Which of these 13 crystals that contain ruthenium has a net spin moment per atom of 1.2 μB, within 0.1 μB? We'll check them one by one, using r2SCAN in VASP. The geometries here were relaxed with PBEsol first. These calculations used them as they were.

Each candidate has a known density of states near the Fermi level from earlier calculations. They are listed below.

| candidate | structure | DOS within 0.2 eV of the Fermi level (states/eV per atom) |
|---|---|---|
| V2FeRu | P4/mmm | 0.94 |
| NaRu3Si2 | P6/mmm | 0.70 |
| TiCoNiRu | F-43m | 0.40 |
| Al4CoNi2Ru | Pmmm | 0.29 |
| FeRuTeC | Pmn2_1 | 0.61 |
| FeRuBi2O6 | R3 | 0.60 |
| AlCoNiRu | F-43m | 0.70 |
| CoRu | CsCl type | 1.26 |
| AlCoPtRu2 | I4mm | 0.99 |
| AlRuBi2O6 | C2/m | 0.19 |
| Sr2HfRuO6 | I4/m | 0.27 |
| CoRuSi2 | P2_1 | 0.10 |
| Co3IrRu | I4mm | 1.02 |

In crystals that contain ruthenium, earlier results link the two. A higher density of states near the Fermi level mostly means a larger net spin moment per atom. We let that steer the choice.

Start with FeRuTeC. It comes out at 0.0 μB. Below target. Next is CoRu, whose density of states near the Fermi level is higher, at 1.26 states/eV per atom. We get 1.7 μB. Put a straight line through the last two results. It puts the target at a density of states near the Fermi level of about 1.07 states/eV per atom. Of those left, Co3IrRu comes closest, at 1.02 states/eV per atom. It gives 1.2 μB. So this is the crystal we were looking for.